**How the density of Ni3Sn2Bi2 (C2/m) depends on biaxial strain in the (010) plane: status of the search**

The aim of this search is the biaxial strain in the (010) plane that brings the density of Ni3Sn2Bi2 (C2/m) to 10.65 g/cm³ within 0.02 g/cm³. All runs use PBEsol in SIESTA 5.4.2. My runs are restricted to -3, -2, -1 and 0 %.

My first calculation was at 0 %. The result is 10.31 g/cm³. The value so far was too low. Since stretching a crystal usually lowers its density, I moved to −2 %, on the side this points to, and obtained 10.52 g/cm³. A straight line through the last two runs reaches the target at about −3.2 %. The nearest available setting is −3 %, which gives 10.64 g/cm³. This result lies within the tolerance, and I ended the search at this point.

I have collected every run mentioned above in the following table, in the order in which I made them.

```
strain (%),density (g/cm³)
0,10.31
-2,10.52
-3,10.64
```